Calculations with PET-MAD-S 1.6+D3(BJ), done in UPET 0.3.1, are used to find the biaxial strain in the (001) plane at which the density of Al2Ga4SbAs4P (C2) comes to 4.828 g/cm³, within a tolerance of 0.010 g/cm³. For reference, the available settings are -2, -1, 0, +1 and +2 %, and no others.

The search starts at +2 %, with a result of 4.628 g/cm³. The value so far is too low. Since stretching a crystal usually lowers its density, the next run moves to 0 %, which gives 4.723 g/cm³. The last two points define a straight line that meets the target at about -2.2 %. At -2 %, the closest available setting, the value is 4.828 g/cm³. With 4.828 g/cm³ at -2 %, the target is met.

Below, the runs described in this text are set out in the order they were done.

| strain (%) | density (g/cm³) |
|---|---|
| 2 | 4.628 |
| 0 | 4.723 |
| -2 | 4.828 |